### Search over biaxial strain in the (0001) plane for the maximum zone-centre phonon frequency without LO shift of Hg2SeS (P3m1)

The question was at which biaxial strain in the (0001) plane the maximum zone-centre phonon frequency without LO shift of Hg2SeS (P3m1) reached 226 cm⁻¹, within 1 cm⁻¹. It was answered with PET-OMat-S calculations in UPET. Runs were available for -2.25, -1.5, -0.75 and 0 %, and only for these.

Starting at 0 %, the calculation returned 223 cm⁻¹. Next came -1.5 %, which gave 231 cm⁻¹. It was chosen because the first run, made at an extreme setting, had given a value that was too low, leaving settings on one side only. A linear estimate from the last two runs put the target at about -0.56 %. The run was made at -0.75 %, the closest setting available, and gave 226 cm⁻¹. Since this met the target within the tolerance, the search was complete after three runs.